# Target ionisation energy within films that contain titanium

This search goes through 8 films that contain titanium, one at a time, until one shows an ionisation energy of 6.300 eV within 0.200 eV. Method: r2SCAN in VASP. Before these runs, all structures were relaxed using PBEsol.

Each candidate and its band gap, computed earlier:

<table>
<tr><th>candidate</th><th>crystal structure</th><th>film</th><th>band gap (eV)</th></tr>
<tr><td>RbTiPBr2(11-20)</td><td>P-6m2</td><td>6.3 Å</td><td>1.555</td></tr>
<tr><td>TiTl2F6(11-20)</td><td>P-3m1</td><td>5.9 Å</td><td>4.220</td></tr>
<tr><td>TiGeO4(100)</td><td>Pmn2_1</td><td>8.7 Å</td><td>2.665</td></tr>
<tr><td>HfTiO4(010)</td><td>P2_1/m</td><td>7.7 Å</td><td>4.330</td></tr>
<tr><td>TiO2(001)</td><td>rutile</td><td>7.4 Å</td><td>1.928</td></tr>
<tr><td>KTi2AlO6(110)</td><td>Amm2</td><td>6.4 Å</td><td>0.725</td></tr>
<tr><td>Ti2SO3(001)</td><td>–</td><td>9 Å, S at the surface</td><td>2.317</td></tr>
<tr><td>TiInF4(110)</td><td>P-43m</td><td>7.2 Å</td><td>0.774</td></tr>
</table>

In films that contain titanium, band gap is a useful guide, since earlier results mostly pair a larger band gap with a higher ionisation energy.

1. The first candidate is TiInF4(110). Its ionisation energy comes out as 3.689 eV.
2. That is below the target, so the next candidate should have a larger band gap: Ti2SO3(001), whose band gap is 2.317 eV. It gives 7.478 eV.
3. The last two results give a linear estimate of about 1.837 eV for the band gap. Among the remaining crystals TiO2(001) is closest, at 1.928 eV. It gives 5.948 eV.

Search closed without a match. The results so far and the search rule put the wanted band gap between 1.928 eV and 2.317 eV, but no untried candidate falls in that range. Closest: TiO2(001), at 5.948 eV.